The task here is to find the pressure at which the Fermi velocity of Al (P6_3/mmc) comes to 13.595 ×10⁵ m/s, within 0.005 ×10⁵ m/s. We answer it by calculation with r2SCAN in VASP. For this question the available settings are 0, 1.5, 3 and 6 GPa, and the answer must be drawn from among them.

The first run, at 0 GPa, gives 13.544 ×10⁵ m/s. The first run used a setting at one end of the available range, and its value came out too low. Only the settings on one side of it therefore remain, and the next is 3 GPa, which gives 13.595 ×10⁵ m/s. This is close enough to the target, and no further run is needed.